For SiO2 (rutile), the aim is to find the biaxial strain in the (100) plane at which the density becomes 4.306 g/cm³, within 0.008 g/cm³. This was done with BKS, using LAMMPS. Keep in mind that we can run it at -1.6, -0.8, 0, +0.8 and +1.6 %, and at no other setting.

The first run, at 0 %, gave 4.362 g/cm³. Up to now the value is too high. It is known that stretching a crystal usually lowers its density. Following that, the search moves on to +1.6 %, where the result is 4.280 g/cm³.

A linear estimate from the last two runs gives about +1.09 %. The next run was therefore at +0.8 %, the nearest available setting, with a result of 4.320 g/cm³. So no available setting works here. The results for the neighbouring settings +0.8 % and +1.6 % bracket 4.306 g/cm³, but both miss the tolerance. +0.8 % is the closer one, giving 4.320 g/cm³. If we join the two results with a straight line, it reaches 4.306 g/cm³ at about +1.08 %.